Finding the pressure that gives LaRu3Pb2 (P6/mmm) the wanted density

To find the pressure that brings the density of LaRu3Pb2 (P6/mmm) to 11.796 g/cm³, within a tolerance of 0.020 g/cm³, a sequence of PBEsol calculations was run with GPAW. Calculations are available only at 0, 1.5, 3 and 6 GPa, so the answer has to be drawn from these settings.

The opening run is made at 6 GPa and returns 12.020 g/cm³. The result so far was too high, and since pressure raises the density, the next run used 1.5 GPa, which gave 11.670 g/cm³.

Drawing a straight line through the last two points suggests roughly 3.1 GPa, so the run is made at the nearest setting, 3 GPa, which yields 11.791 g/cm³. This lies within the tolerance, and the search ended there.

All of the runs mentioned in this section appear in the table below, listed in the order they were performed.

```
pressure (GPa)  density (g/cm³)
6                        12.020
1.5                      11.670
3                        11.791
```